Which of 16 crystals that contain silver has a longitudinal speed of sound of 5.50 km/s, within 0.09 km/s? We calculate the longitudinal speed of sound one candidate at a time with PET-OMat-S in UPET 0.3.1. Known values of the mean nearest-neighbour distance, taken from earlier calculations, are given for all candidates in the table.

```
candidate	mean nearest-neighbour distance (Å)
Ni2AgAu (C2/m)	2.6799
FeAg3 (Pmm2)	2.8144
Al2Co2Ag (R-3m)	2.5347
CuAg2Ru (P3m1)	2.6849
Al2NiAg (R3m)	2.5953
TiAl2Ag (R3m)	2.8091
Al6Ag2As3PTe4 (Fmm2)	2.5495
Mg2GaAgSe4 (I-42m)	2.5142
CdAg2SnTe3S (Cm)	2.6441
Ti3Co4Ag (R-3m)	2.4709
Ag4Pt (R-3m)	2.8730
Ag2SnTe3 (Cmc2_1)	2.7985
Ag3W5 (C2/m)	2.6492
LiLaAg (P-6m2)	2.9688
Cd2CuAg3Sn2Se8 (C2)	2.5711
Zn3Ag3Sn2 (Pmm2)	2.8271
```

Guiding the search is a trend seen earlier in crystals that contain silver, whose members with a larger mean nearest-neighbour distance mostly show a lower longitudinal speed of sound.

We start with CdAg2SnTe3S, which gives 3.14 km/s. Too low. Moving to a smaller mean nearest-neighbour distance, we try Ti3Co4Ag (2.4709 Å) and get 5.45 km/s. That matches the target of 5.50 km/s, and the search among crystals stops here.